## Minimum direct gap across crystals that contain mercury

Which of 11 crystals that contain mercury gives a minimum direct gap of 0.512 eV? We accept results within 0.070 eV. Calculations use PBEsol+D3(BJ) in GPAW, one candidate at a time. We did not relax the structures again here. They had already been relaxed with PBEsol.

The table below gives the known mean atomic mass of each candidate.

\begin{tabular}{lrr}
\hline
candidate & structure & mean atomic mass (u) \\
\hline
KHgSe & C2/m & 106 \\
Zn3HgS4 & Cm & 66 \\
HgSe2C2 & Pc & 77 \\
MgBeHg2Te4 & P3m1 & 118 \\
Zn3HgTe2Se2 & Pmm2 & 101 \\
Ga2HgS4 & I-4 & 67 \\
Na4HgP2 & R-3m & 51 \\
Zn3CdHgTe5 & Cm & 115 \\
HgPbTeSe & R3m & 154 \\
HgSO4 & Pmn2\_1 & 49 \\
KHgO & C2/m & 85 \\
\hline
\end{tabular}

Earlier results for crystals that contain mercury show a trend. Those with a higher mean atomic mass mostly have a smaller minimum direct gap. We use this to guide the choice.

The search begins with Ga2HgS4, which gives 1.650 eV. The result is above the target. The next candidate should have a higher mean atomic mass. We take MgBeHg2Te4, whose mean atomic mass is 118 u, and get 0.220 eV. A straight line through the last two results puts the target at a mean atomic mass of about 108 u. Of the remaining candidates, KHgSe comes nearest (106 u). It gives 0.832 eV. A linear estimate from the last two points suggests a mean atomic mass near 112 u. The closest remaining crystal is Zn3CdHgTe5, at 115 u. The result is 0.590 eV. After four runs, the search ends without a match. The results point to a mean atomic mass between 115 u and 118 u for the wanted crystal. No candidate left to try has a mean atomic mass in that window. The nearest value came from Zn3CdHgTe5, with 0.590 eV.